Searching over the biaxial strain in the (001) plane to reach a target strain normal to the plane for BaTiO3 (P4mm)

In this example we wanted to know at which biaxial strain in the (001) plane the strain normal to the plane of BaTiO3 (P4mm) reached −0.951 %, within 0.200 %. We answered this with PBEsol calculations in SIESTA. We could only run calculations at -1.5, -0.75, +0.75 and +1.5 %, so we limited the search to these settings.

Our first run was at +1.5 %. It gave −1.602 %. At this point the value was too low. We knew that a crystal that is stretched in a plane usually gets thinner across it, so we chose +0.75 % as the next setting, on the side that this pointed to. It gave −0.861 %. Since this was close enough to the target of −0.951 %, no further runs were needed.